**Reaching a chosen change in volume per atom in SrCN2 (R-3m) by adjusting the pressure**

Using VASP 6.6.1 at the TPSS level, we search for the pressure that brings the change in volume per atom of SrCN2 (R-3m) to -9.820 % within 0.400 %. Within this study, simulations are restricted to 2, 4, 6 and 8 GPa.

At 4 GPa, the initial calculation yields -6.055 %. The value exceeds the target. Since a single run gives no direction, we try 8 GPa next, obtaining -10.608 %. The target lies between the results at 4 GPa and 8 GPa, so 6 GPa is tried next. It gives -8.469 %. No setting meets the tolerance. The target of -9.820 % lies between the results for the neighbouring settings 6 GPa and 8 GPa, yet neither is close enough. The closest is 8 GPa, with -10.608 %. A straight line between the two results reaches the target at about 7.3 GPa.